To find a crystal with a formation energy of −3.21 eV/atom (tolerance 0.10 eV/atom) among 12 crystals of four elements, we calculated candidates individually with PBE in VASP.

Values of the mean nearest-neighbour distance from earlier calculations are available for all candidates and are collected in the table below.

| candidate | mean nearest-neighbour distance (Å) |
|---|---|
| Ba2MnHgO4 (P4/mmm) | 2.31 |
| Ba2MnNiO6 (P4/mmm) | 2.11 |
| Ti2WMoC4 (C2/m) | 2.17 |
| GaIn2Tl2Sb5 (Imm2) | 2.82 |
| HfW2MoN4 (P3m1) | 2.20 |
| KLi6BiO6 (R-3m) | 2.06 |
| MgZnW2O8 (P2) | 1.89 |
| LuYSi2O7 (C2/m) | 1.75 |
| AlGaBiAs (R3m) | 2.57 |
| NaLaZr2O6 (Imm2) | 2.16 |
| YFeNi4Se8 (F-43m) | 2.47 |
| Ca2Hg2TeC (P-6) | 2.82 |

Earlier results for crystals of four elements show that those with a larger mean nearest-neighbour distance mostly have a higher formation energy, and this trend guided the choice of candidates. For Ba2MnNiO6, the first candidate, the calculated formation energy is −1.77 eV/atom. Being too high, the value calls for a smaller mean nearest-neighbour distance. For LuYSi2O7, with 1.75 Å, the result is −3.27 eV/atom. No other candidates were needed, because this crystal meets the target of −3.21 eV/atom within the tolerance.